The aim is to establish the biaxial strain in the (110) plane for which the minimum direct gap of Cd2SO (P4/mmm) lies within 0.006 eV of 1.562 eV. To this end, runs at several settings were made with r2SCAN in the unnamed code. Only the settings -1, -0.5, 0, +0.5 and +1 % are accessible to calculation.

A first calculation at -0.5 % yields 1.576 eV.

Being too high, this value calls for a second run, since the direction of change cannot be inferred from one result. At +0.5 % the value is 1.510 eV.

The runs at -0.5 % and +0.5 % enclose the target. At 0 %, lying between these settings, the value is 1.560 eV.

This value lies within the tolerance, so no further runs are needed.